## A wanted band gap for CS2 (rutile), reached by changing the pressure

At which pressure does the band gap of CS2 (rutile) come to 3.372 eV? The tolerance is 0.040 eV. Runs are done with HISS in the unnamed plane-wave code. Geometry relaxation was done separately, using r2SCAN+rVV10. Calculations can be done for 0, 0.5, 1, 1.5 and 2 GPa and for no other settings.

At 0 GPa, the first calculation gives 4.102 eV.

An extreme setting was used for the first run. The value it gave was too high. The search can only move one way from there. 0.5 GPa came next. It gave 3.867 eV.

By a straight line through the last two results, the target lies near 1.55 GPa. 1.5 GPa is the closest setting available. It yields 3.522 eV.

The last two points on a straight line give about 1.93 GPa for the target. The run goes to 2 GPa, the nearest option, and gives 3.390 eV.

The target was 3.372 eV. This result is within the tolerance. No further runs are needed.